Sought is the biaxial strain in the (0001) plane at which Ge2SbAsTe5 (P3m1) has a volume per atom of 28.97 Å³ (within 0.03 Å³). Calculations with rev-vdW-DF2 in VASP are used for this. Runs may be carried out at -1, -0.5, 0, +0.5 and +1 %, and at no other settings.

The first run is made at 0 %, and 28.84 Å³ is obtained. It is known that stretching a crystal usually gives it more volume. With the current value too low, the search was therefore moved to +0.5 %, which gave 28.99 Å³.

With this, the target of 28.97 Å³ is met within the tolerance, and the search is ended. Between the runs, interpolation gives about +0.433 % for exactly 28.97 Å³.